### A target band gap among crystals that contain germanium

The aim is to find, among 10 crystals that contain germanium, one whose band gap comes to 0.620 eV, within 0.100 eV. I ran rSCAN in GPAW for one candidate at a time.

The table below lists the mean nearest-neighbour distance of each candidate, taken from earlier calculations.

```
candidate,structure,mean nearest-neighbour distance (Å)
TiGe,P6_3/mmc,2.5139
HfGeO4,Cmmm,1.9310
GeS2,I-42d,2.2273
SiGe,Pmma,2.3872
Si2Ge,P-3m1,2.3659
Si3Ge5,P-43m,2.4129
AlCo2Ge2,P-3m1,2.3725
TiGeO4,F-43m,1.7505
SiGe3,P3m1,2.4217
ScZnGe,P-62m,2.6265
```

In my earlier results for crystals that contain germanium, those with a larger mean nearest-neighbour distance mostly have a smaller band gap. I used this to guide the choice, but only within crystals that contain germanium. The first candidate was Si2Ge. Its band gap came out as 0.754 eV. The value lies above the target, so I went on to SiGe, whose mean nearest-neighbour distance is larger (2.3872 Å). It gave 0.591 eV. That matches the target of 0.620 eV within the tolerance, which makes this crystal the one sought. The search took two runs.